Biaxial strain in the (11-20) plane and the volume per atom of InTlB2O6 (R-3)

This section asks one question. What biaxial strain in the (11-20) plane gives InTlB2O6 (R-3) a volume per atom of 10.575 Å³, within 0.020 Å³? Runs with LDA in CP2K settle it. The available settings are -3, -2, -1 and 0 %. No others can be used.

First, a run at 0 %. It gives 10.812 Å³. A value that is too high calls for a change of setting. Since stretching a crystal usually gives it more volume, the change went toward -1 %. This gave 10.694 Å³. The last two runs define a straight line. It meets the target near -2.0 %. The nearest setting we can use is -2 %, which gives 10.577 Å³. The value falls within the tolerance. The search took three runs in all.